The target is a density of 4.94 g/cm³ for Ti2NbVO8 (Immm), with a tolerance of 0.01 g/cm³. Runs with PBEsol in Quantum ESPRESSO are made at different values of the biaxial strain in the (010) plane until it is met. Runs can be carried out at -2.4, -1.6, -0.8 and 0 %, and at no other setting.

At 0 %, the first calculation gives 4.81 g/cm³. The value so far is too low. It is known that stretching a crystal usually lowers its density. The next run therefore uses -0.8 %, which gives 4.88 g/cm³.

A linear estimate based on the two most recent runs gives about -1.49 %. The nearest setting available is -1.6 %, and the result there is 4.94 g/cm³. With this value the target is reached within the tolerance. The search is complete.

The table below lists all runs described above. They appear in the order in which they were made.

| strain (%) | density (g/cm³) |
|---|---|
| 0 | 4.81 |
| -0.8 | 4.88 |
| -1.6 | 4.94 |